# Search over pressure for a given lattice parameter a of LiO (P6_3/mmc)

The aim of this series of runs is to find the pressure at which the lattice parameter a of LiO (P6_3/mmc) reaches 3.059 Å, within 0.003 Å. Each run is a PBEsol calculation in Quantum ESPRESSO. Runs can be carried out at 0, 1.5, 3, 4.5 and 6 GPa and at no other settings.

The search begins at 1.5 GPa, where the result is 3.105 Å.

The value so far was too high, and since pressure usually shortens the lattice parameters, the search moved to 4.5 GPa, which gave 3.073 Å.

According to a linear estimate based on the last two runs, the target is reached at about 5.8 GPa. The nearest available setting is 6 GPa, where the result is 3.058 Å.

This is within the tolerance of the target, so the search ended here after three runs.